Calculations with VASP 6.6.1 at the PBE level are used to find the biaxial strain in the (010) plane at which YTaO4 (P2/c) has an effective hole mass of 1.917 mₑ ± 0.009 mₑ. The permitted settings are -1, 0, +1 and +2 %. No other values can be requested.

Run 1: -1 %, result 2.101 mₑ. After the first run, at a boundary setting, the value exceeded the target. The search continues on the one remaining side with 0 %, which yields 2.041 mₑ. A straight line through the last two runs reaches the target at about +2.1 %. The nearest available setting is +2 %, which gives 1.918 mₑ. This value meets the target within the tolerance, and the search is finished after three runs.